## Searching crystals that contain lead for a target volume per atom

This search looks for a volume per atom of 32.3 Å³, within 0.9 Å³, among 15 crystals that contain lead. Each candidate is calculated in turn with PBE+D3(BJ) in Quantum ESPRESSO.

For guidance, the known mean atomic mass of each candidate appears below.

```
candidate  structure  mean atomic mass (u)
PbO2          rutile                 79.73
Ba2SnPbH8       P4mm                 50.72
ZnPb3O4         P4mm                 93.87
ZnPb2I6         P3m1                137.91
ZnPbTe2       P6_3mc                131.94
Ba3PbO         Pm-3m                127.04
Al2GePbO6      P-3m1                 42.98
SnPbO2        P4/nmm                 89.48
ZnSiPbS4         R3m                 61.27
SiPbN2          P3m1                 65.82
PbO           P4/nmm                111.60
CaPbF4        P4/nmm                 53.88
SiPbCl6         P312                 56.00
SnPbI6            R3                135.91
PbBi6Te10       R-3m                161.00
```

Previous results on crystals that contain lead indicate that the volume per atom is mostly larger where the mean atomic mass is higher. The search relies on this trend.

The first candidate is PbO2. Its volume per atom comes out as 14.4 Å³.

The result is too low. We therefore pick a crystal with a higher mean atomic mass: PbBi6Te10, at 161.00 u. It gives 33.5 Å³.

This exceeds the target. The next candidate has a lower mean atomic mass. We choose ZnPb2I6, with 137.91 u, which yields 37.6 Å³.

The result for ZnPb2I6 moved away from the target, against the rule of thumb. The mean atomic mass is therefore not the only factor. The search continues. Since the value is above the target, we try PbO, with a lower mean atomic mass of 111.60 u. This gives 20.2 Å³.

A straight line through the last two results puts the target at a mean atomic mass of about 129.90 u. Among the remaining candidates, ZnPbTe2 comes nearest, at 131.94 u. It gives 34.0 Å³.

A linear estimate from the last two results suggests a mean atomic mass near 129.43 u. The closest remaining candidate is Ba3PbO, with 127.04 u. Its result is 32.6 Å³.

This lies within the tolerance, so this crystal is the one looked for.